For WMo2Si6 (C222), the biaxial strain in the (010) plane is varied until the volume per atom reaches 13.25 Å³ within 0.03 Å³, with each run calculated by PBE in CP2K 2026.2. The choice is limited to -1.5, -0.75, 0, +0.75 and +1.5 %, because runs were possible only at these settings.

A first run at 0 % results in 13.56 Å³. Up to this point the value was too high. It is known that stretching a crystal usually gives it more volume, so the search moved to -0.75 % and obtained 13.40 Å³.

A linear estimate from the last two runs puts the target at about -1.45 %, so the next run is at -1.5 %, the nearest setting available. It gives 13.26 Å³. The difference from the target is within the tolerance, and the search was complete after three runs.